Here we search for the biaxial strain in the (010) plane that brings the strain normal to the plane of WMoSi4 (Cmme) to -0.32 % within 0.07 %, using optB88-vdW in CP2K. We can only run the calculation at the following settings: -2, -1, +1 and +2 %.

The starting run at -1 % comes out at 0.37 %. So far the result is too high. We know that a crystal that is stretched in a plane usually gets thinner across it, and this tells us which side to move to. The next setting is +1 %, and it gives -0.33 %. That is within the tolerance, and the search ends here. An interpolation between the runs puts exactly -0.32 % at roughly +0.97 %.